A search among films with (110) faces for a chosen ionisation energy

Among 10 films with (110) faces, I wanted to find one with an ionisation energy of 4.84 eV, allowing 0.10 eV. Rather than calculating all of them, I computed the ionisation energy with AM05 in SIESTA for one candidate after another. The table below gives the band gap for each candidate, as obtained in earlier calculations.

| candidate | crystal structure | film | band gap (eV) |
|---|---|---|---|
| CsKI2(110) | – | 11 Å, K at the surface | 3.610 |
| NaBr(110) | rock salt | 12.6 Å | 3.875 |
| InN(110) | zinc blende | 5.4 Å | 0.723 |
| GaAs(110) | zinc blende | 10.0 Å | 0.858 |
| ZnCl2(110) | I-42d | 8.3 Å | 3.873 |
| YSc2N3(110) | I4/mmm | 4.6 Å | 0.259 |
| MgF2(110) | rutile | 16.4 Å | 5.737 |
| RbNaHI(110) | P4mm | 9.2 Å | 3.382 |
| CsTlI2(110) | – | 11 Å, Tl at the surface | 2.801 |
| ZnSnSb2(110) | I-42d | 8.8 Å | 0.166 |

My choice is guided by earlier results for films with (110) faces, in which those with a larger band gap mostly also show a higher ionisation energy.

I began with MgF2(110), for which the ionisation energy comes out as 8.48 eV. Since the value exceeds the target, the next candidate should have a smaller band gap. I chose GaAs(110) (0.858 eV) and obtained 4.80 eV. With 4.80 eV, GaAs(110) lies within the tolerance of the target, and the search ends after two runs.